Screening crystals of space group Pmn2_1 by mean nearest-neighbour distance

We have 12 crystals of space group Pmn2_1 and want the one whose mean nearest-neighbour distance is 2.3126 Å, give or take 0.0400 Å. Using SevenNet-l3i5 in SevenNet, we compute the mean nearest-neighbour distance candidate by candidate. The mean atomic mass is already known for every candidate, as listed below.

```
candidate,mean atomic mass (u)
ZrHfO4,55.62
SrTi2PbO6,48.65
NiAg2Sn,98.29
WSnO5,54.65
AlBN2,16.45
ZnCdO2,52.45
CuAgAs2S2,64.23
InCuSe2,84.08
SiGe2,57.78
GeSnO4,42.56
HfPtGe2,129.71
CuSO4,26.60
```

Earlier results for crystals of space group Pmn2_1 show that those with a higher mean atomic mass mostly have a larger mean nearest-neighbour distance. We use this to guide the choice.

Starting with SrTi2PbO6, we get 2.0219 Å. Since the result is below the target, we pick CuAgAs2S2, with a higher mean atomic mass of 64.23 u. Result: 2.3252 Å. That matches 2.3126 Å within the tolerance, so this crystal is our answer.